For ZrHfIn2Si2 (P-3m1), we look for the pressure that brings the change in volume per atom to -3.46 %, to within 0.20 %, using PET-OMAD-S calculations in UPET. The available settings are limited to 2, 4, 6 and 8 GPa.

At 6 GPa, the first result is -5.07 %. Since the result is below the target and one run cannot show the way, the next run is at 2 GPa. It comes out at -1.86 %. A straight line through the last two runs reaches the target at about 4.0 GPa. The nearest available setting is 4 GPa, which gives -3.52 %. That is within tolerance of the target, so the search stops here after three runs.